Going through crystals that contain cobalt for one with the wanted mean nearest-neighbour distance

Looking for a mean nearest-neighbour distance of 2.500 Å within 0.010 Å among 15 crystals that contain cobalt, calculating one candidate at a time with EAM in LAMMPS.

For guidance, the mean atomic mass of each candidate, already known:

| candidate | mean atomic mass (u) |
|---|---|
| FeCoPd2 (Cmmm) | 81.9 |
| CoMo (R-3m) | 77.4 |
| CoNi2Pd (P2/m) | 70.7 |
| Ta4Co2WMo (P4/mmm) | 140.2 |
| Co3Ni2Cu3 (P-6m2) | 60.6 |
| Co2Ni3Cu2 (Cm) | 60.1 |
| Fe3Co2Pt (P-3m1) | 80.1 |
| Co3Cu3Pt2 (P-4m2) | 94.7 |
| Fe2Co5Pt3 (P3m1) | 99.2 |
| FeCo3 (P-6m2) | 58.2 |
| FeCo2Pt (P2/m) | 92.2 |
| CoCuAgPd (P3m1) | 84.2 |
| Ta3CoW2Mo3 (R3) | 139.7 |
| CoNi2Pt (R-3m) | 92.8 |
| Co2Cu3Ag (Pm) | 69.4 |

Among crystals that contain cobalt, a higher mean atomic mass mostly goes with a larger mean nearest-neighbour distance in earlier results. We use that to guide the choice. CoNi2Pd goes first and gives 2.575 Å. The last result is above the target, so the search moves to a lower mean atomic mass. FeCo3, with 58.2 u, gives 2.506 Å. This one fits 2.500 Å within the tolerance, so the search ends here after two runs.